Which of 10 crystals of three elements reaches a volume per atom of 19.1 Å³, within 0.8 Å³? To answer this, I computed the volume per atom of one candidate at a time with LDA in VASP.

The candidates and their known mean atomic masses are shown in the table below.

| candidate | mean atomic mass (u) |
|---|---|
| Cd5SeS4 (I4/mmm) | 76.93 |
| In3Ni2Pd (Cmmm) | 94.71 |
| CaMnO3 (Pnma) | 28.60 |
| ZnAl2O4 (spinel) | 26.19 |
| HgPb2H6 (I4/mmm) | 69.00 |
| LiAuSb (P4/nmm) | 108.56 |
| CsTlF3 (Fm-3m) | 78.86 |
| BeGeP2 (R3m) | 35.90 |
| GeSnTe4 (I-4) | 116.96 |
| AgBiSe2 (R3m) | 118.70 |

The choice of candidates was guided by earlier results for crystals of three elements, in which a higher mean atomic mass was mostly accompanied by a larger volume per atom. The first candidate was GeSnTe4, for which I obtained a volume per atom of 32.5 Å³. With the result too high, I selected HgPb2H6, which has a lower mean atomic mass of 69.00 u. It yielded 11.7 Å³. A straight line through the last two results puts the target at a mean atomic mass of about 86.06 u. Of the remaining candidates, CsTlF3 comes closest, at 78.86 u, and it gave 20.3 Å³. A linear estimate from the last two results places the target near a mean atomic mass of 77.48 u. The nearest remaining candidate is Cd5SeS4, with 76.93 u, which gave 19.7 Å³. With this result inside the tolerance, I identified this crystal as the one sought.